To find the strain along [001] under uniaxial stress that brings the effective hole mass of HfSiGe2O8 (Pmmm) to 1.76 mₑ (within 0.01 mₑ), a series of LDA calculations was run in SIESTA 5.4.2. The crystal structures had been relaxed with PBEsol before these calculations. Runs are available only at 0, +0.5, +1 and +1.5 %.

Starting at +1.5 % yields 1.84 mₑ. Run one was made at the end of the range and returned too high a value. That leaves settings on one side only. +1 % comes next and gives 1.82 mₑ. Not far enough yet. At +0.5 %, one step further, the result is 1.80 mₑ. The trend is right but the step was too small, so 0 % was tried next, giving 1.76 mₑ. The result meets the target (1.76 mₑ) within tolerance. Search complete.